**Dependence of the Fermi velocity of CoSi2 (fluorite) on biaxial strain in the (001) plane**

This experiment determines, with LDA in ABINIT 10.8.3, the biaxial strain in the (001) plane at which CoSi2 (fluorite) has a Fermi velocity within 0.01 ×10⁵ m/s of 7.52 ×10⁵ m/s. Geometries were taken from a prior relaxation with r2SCAN. The available settings are limited to -3, -2, -1 and 0 %, and each run uses one of these.

Starting at -2 %, the calculation yields 7.41 ×10⁵ m/s.
The result lies below the target. A single run cannot indicate the direction of change, so a second is made at -1 %, returning 7.48 ×10⁵ m/s.
Estimate (straight line through the last two runs): about -0.4 %. Next run at 0 %, nearest available. Result: 7.52 ×10⁵ m/s.
The value is within the tolerance, which ends the search after three runs.